I searched 9 crystals of four elements for a density of 5.5 g/cm³, allowing 0.3 g/cm³ either way, calculating one candidate at a time with PBE in VASP 6.6.1. I already had the mean atomic mass of each candidate. The list follows.

\begin{tabular}{lrr}
\hline
candidate & structure & mean atomic mass (u) \\
\hline
Li3NbBe2P4 & P-4m2 & 25.56 \\
AlIn2As2P & I4/mmm & 72.91 \\
HfTiTaMo & P1 & 125.81 \\
GaIn3SbN & P-6m2 & 91.66 \\
NaHf3NbBi3 & P-6m2 & 159.79 \\
Ga2In3B3N8 & P1 & 39.27 \\
K2NaBCl6 & P1 & 32.47 \\
Si3Bi2TeSe2 & P3m1 & 98.47 \\
Cu3Ag2RhIr6 & P1 & 138.55 \\
\hline
\end{tabular}

In my earlier results for crystals of four elements, those with a higher mean atomic mass mostly also have a higher density. I used this to guide the choice, but only within crystals of four elements.

For the first candidate, Cu3Ag2RhIr6, I obtained 15.9 g/cm³. That is too high, so I moved to a crystal with a lower mean atomic mass: Li3NbBe2P4, at 25.56 u. It gave 2.9 g/cm³. From a linear estimate through the last two results, the target lies near a mean atomic mass of 48.16 u. The closest remaining candidate is Ga2In3B3N8, at 39.27 u. It gave 5.7 g/cm³. The value is close enough to 5.5 g/cm³, so this crystal is the one I wanted, found after three runs.